**Screening films with (11-20) faces by ionisation energy**

Which of 13 films with (11-20) faces has an ionisation energy of 7.4 eV, within 0.1 eV? The ionisation energy is calculated with HSE06 in the unnamed code, one candidate at a time. The crystal structures were relaxed beforehand with PBE. Earlier calculations give the band gap of each candidate:

| candidate | crystal structure | film | band gap (eV) |
|---|---|---|---|
| Zn2SeS(11-20) | – | 8 Å, S at the surface | 3.22 |
| Cd2Hg2SeS3(11-20) | P3m1 | 10.7 Å | 2.08 |
| ScInO3(11-20) | R3c | 5.5 Å | 3.26 |
| RbTlSnF6(11-20) | P3m1 | 9.3 Å | 6.19 |
| ZnSe(11-20) | – | 8 Å, Se at the surface | 3.10 |
| KBrO3(11-20) | R3m | 12.1 Å | 5.78 |
| Al5P3N2(11-20) | R3m | 3.6 Å | 2.79 |
| Ga5As4P(11-20) | R3m | 8.1 Å | 1.74 |
| In4SbAs3(11-20) | P3m1 | 11.1 Å | 1.10 |
| InCuO2(11-20) | R-3m | 6.7 Å | 1.44 |
| BP(11-20) | R-3m | 6.4 Å | 1.09 |
| Al3GaInAs5(11-20) | R3m | 6.2 Å | 0.93 |
| HgZnTe2(11-20) | R3m | 11.3 Å | 1.53 |

In earlier results for films with (11-20) faces, those with a larger band gap mostly have a higher ionisation energy. The choice of candidate follows this trend. For Al5P3N2(11-20), the first candidate, the ionisation energy comes out as 6.1 eV. A larger band gap should raise the result, so RbTlSnF6(11-20) (6.19 eV) follows and gives 8.7 eV. The value exceeds the target, which points to a smaller band gap. ScInO3(11-20), with 3.26 eV, gives 7.4 eV. With this result, the crystal sought is found after three runs.